**Dependence of the work function of NiPt3Si4 (P2_1/m) on thickness of a film with (010) faces**

Calculations with PBEsol in CP2K 2026.2 serve to find the thickness of a film with (010) faces that brings the work function of NiPt3Si4 (P2_1/m) to 5.054 eV, to within 0.010 eV. The crystal structures had been relaxed beforehand with r2SCAN. Calculations are available only at 3.5, 5.3, 7.1 and 8.8 Å, so the answer must be chosen from these settings.

A first calculation at 3.5 Å yields 4.839 eV. The opening run, at the outermost setting, returned a value that is too low. The remaining candidates all lie on one side of it, so 7.1 Å follows, with a result of 4.872 eV.

The change was in the right direction yet fell short, and 8.8 Å is tried next, with 5.058 eV as the result. The target of 5.054 eV is thereby reached within the tolerance, after three runs in total.

A complete list of the runs, in the order they were made, appears in the table below.

<table>
<tr><th>thickness (Å)</th><th>work function (eV)</th></tr>
<tr><td>3.5</td><td>4.839</td></tr>
<tr><td>7.1</td><td>4.872</td></tr>
<tr><td>8.8</td><td>5.058</td></tr>
</table>